This entry determines, by PBE calculations in VASP, the pressure at which Ta4NbC5 (I4/mmm) attains a density of 13.275 g/cm³ within 0.020 g/cm³. The available settings are limited to 0, 2, 4 and 8 GPa. No other settings can be run.

I start at 0 GPa and obtain 12.960 g/cm³.

I next try 4 GPa, because the current value is too low and pressure raises the density. The run gives 13.119 g/cm³.

On a straight line through the last two runs the target lies at about 7.9 GPa, so I go to 8 GPa, the nearest setting on offer. It gives 13.272 g/cm³.

This result lies close enough to 13.275 g/cm³, and the search ends after three runs.

I list all runs described above in the order in which I made them.

```json
[
  {"pressure (GPa)": 0, "density (g/cm³)": 12.960},
  {"pressure (GPa)": 4, "density (g/cm³)": 13.119},
  {"pressure (GPa)": 8, "density (g/cm³)": 13.272}
]
```